The biaxial strain in the (100) plane that gives MnFe2Co (Cmmm) a chosen density

The task is to find the biaxial strain in the (100) plane that brings the density of MnFe2Co (Cmmm) to 8.44 g/cm³, within 0.03 g/cm³. Each run uses PBEsol in SIESTA. Runs are possible at 0, +1.5, +3 and +4.5 % only.

At 0 %, the first calculation gives 8.64 g/cm³.

The value so far is too high. Since stretching a crystal usually lowers its density, the search moves to +3 %, which gives 8.39 g/cm³.

The runs at 0 % and +3 % enclose the target. A run at +1.5 %, between them, gives 8.52 g/cm³.

The search ends without a match. The results for +1.5 % and +3 %, two adjacent settings, enclose 8.44 g/cm³ but both miss the tolerance. Of the two, +3 % comes closest with 8.39 g/cm³. Interpolating linearly between them gives an estimate of about +2.4 %.